The question here is which share of Zn replaced by Cd sets the lattice parameter c of MgZnSeS (P3m1) to 6.66 Å, within 0.01 Å, and we answer it with r2SCAN+D3(BJ)-ATM calculations in the unnamed code. Calculations are possible at 0, 33.3, 66.7 and 100 % and at no intermediate or further settings.

We start at 33.3 % and obtain 6.56 Å. This lies below the target, and a single run does not show which way to go, so we make a second run at 0 %, which gives 6.50 Å. Drawing a straight line through the last two results, we expect the target at about 89 %. The nearest setting, 100 %, yields 6.79 Å. From a linear estimate through the last two runs, the target lies at about 55 %. The closest setting we can use is 66.7 %, which gives 6.66 Å. This lies within the tolerance of the target, so the search ends.